Effect of thickness of a film with (100) faces on the net spin moment per atom of MnGaGe (P4/nmm)

The search determines the thickness of a film with (100) faces at which the net spin moment per atom of MnGaGe (P4/nmm) reaches 0.809 μB to within 0.010 μB, using PBEsol calculations in SIESTA 5.4.2. The calculations use structures relaxed earlier with PBE. The runs are restricted to 3.9, 5.9, 7.9 and 9.9 Å.

The search starts at 3.9 Å, with 1.092 μB. The next run uses 5.9 Å and gives 0.971 μB. It lies on the only remaining side, because the first run, at an extreme setting, was too high. The last step went the right way but not far enough, so 7.9 Å is next, giving 0.884 μB. A further step, to 9.9 Å, yields 0.808 μB. The result matches the target of 0.809 μB within the tolerance, so the search ends after four runs.

A complete list of the runs, in the order made, follows.

| thickness (Å) | net moment per atom (μB) |
|---|---|
| 3.9 | 1.092 |
| 5.9 | 0.971 |
| 7.9 | 0.884 |
| 9.9 | 0.808 |